This entry searches 11 crystals that contain lutetium for a minimum direct gap of 5.654 eV within 0.300 eV, calculating one candidate at a time by mBJ in VASP. The structures used here had been relaxed beforehand with PBEsol, not with the method of the calculations themselves.

The table below gives the known mean atomic mass of all candidates.

| candidate | structure | mean atomic mass (u) |
|---|---|---|
| LuPO4 | P2_1/c | 45.0 |
| Lu2AlGaO6 | Cm | 54.3 |
| LuYO3 | P3m1 | 62.4 |
| Lu2MgS4 | I-42d | 71.8 |
| LuPtSb | half-Heusler | 163.9 |
| LuScO3 | R3m | 53.6 |
| LuCuBiI | P3m1 | 143.6 |
| LuYO3 | P6_3/mmc | 62.4 |
| LuPO4 | I4_1/amd | 45.0 |
| LuTlTe2 | I4/mcm | 158.6 |
| LuCuPI | P3m1 | 99.1 |

In earlier results for crystals that contain lutetium, crystals with a higher mean atomic mass mostly had a smaller minimum direct gap. I rely on this when picking the next candidate.

Beginning with Lu2MgS4, I get 3.395 eV. Since the result lies below the target, I choose a candidate with a lower mean atomic mass. It is LuPO4 (P2_1/c) (45.0 u), and the result is 8.195 eV. The value exceeds the target. Next comes LuYO3 (P6_3/mmc), with a higher mean atomic mass of 62.4 u, and it gives 5.254 eV. The value falls short of the target. Next comes Lu2AlGaO6, with a lower mean atomic mass of 54.3 u, and it gives 5.674 eV. With this result the crystal matches the target, and I stop.